## Tuning the linear thermal expansion coefficient at 300 K of TiC (rock salt) through the share of C replaced by N

The aim is to find the share of C replaced by N at which TiC (rock salt) has a linear thermal expansion coefficient at 300 K of 6.2 ×10⁻⁶/K, to within 0.1 ×10⁻⁶/K. The runs use PBEsol in VASP. Keep in mind that runs are restricted to 0, 25, 50, 75 and 100 %.

The search begins at 75 %, with a result of 6.4 ×10⁻⁶/K.
That is too high. One run alone does not tell which way to go, so the next is at 25 %. It gives 6.0 ×10⁻⁶/K.
A straight line through the last two runs reaches the target at about 50 %. The nearest available setting is 50 %, which gives 6.2 ×10⁻⁶/K.
So the setting is 50 %, giving 6.2 ×10⁻⁶/K against a target of 6.2 ×10⁻⁶/K. In total the search took three runs.